Given 8 films that contain zinc, we look for one whose maximum atomic spin moment equals 1.546 μB within 0.060 μB, calculating candidates one by one with PBE in GPAW.

For each candidate, the density of states near the Fermi level from earlier calculations is:

| candidate | crystal structure | film | DOS within 0.2 eV of the Fermi level (states/eV per atom) |
|---|---|---|---|
| Mn2ZnAl(110) | P4/mmm | 5.8 Å | 0.73 |
| MnZn2Cu(110) | P4/mmm | 3.8 Å | 0.68 |
| ZnFeCo2(110) | P4/mmm | 4.0 Å | 0.91 |
| ZnFeNiSn(110) | P4mm | 4.3 Å | 0.80 |
| MnZn(110) | CsCl type | 17.0 Å | 0.67 |
| MnZnTe2(10-10) | P-3m1 | 7.1 Å | 0.42 |
| ZnCo(10-10) | NiAs type | 4.5 Å | 0.94 |
| MnZnPd2(110) | Pmmm | 4.5 Å | 0.43 |

Among films that contain zinc, a higher density of states near the Fermi level mostly goes with a smaller maximum atomic spin moment, according to earlier results. The search uses this rule.

1. The first candidate is Mn2ZnAl(110). Its maximum atomic spin moment comes out as 3.237 μB.
2. This result is too high. A crystal with a higher density of states near the Fermi level is tried next. That is ZnCo(10-10), with a density of states near the Fermi level of 0.94 states/eV per atom. It gives 1.560 μB.

The result meets the target of 1.546 μB, so this is the crystal that was looked for.